### Adjustment of the volume per atom of BaSrHf2O6 (P4/mmm) by strain along [001] under uniaxial stress

The following runs, performed with PET-OMAD-S in UPET, seek the strain along [001] under uniaxial stress that brings the volume per atom of BaSrHf2O6 (P4/mmm) to 14.145 Å³, with a tolerance of 0.020 Å³. Calculations are available only at the following settings: -2.4, -1.2, 0, +1.2 and +2.4 %.

The search begins at 0 %, where the result is 14.028 Å³. So far the result is too low. It is known that stretching a crystal usually gives it more volume. The search therefore moves to +1.2 %, which yields 14.135 Å³. The deviation from the target is within the tolerance, and the search stops here.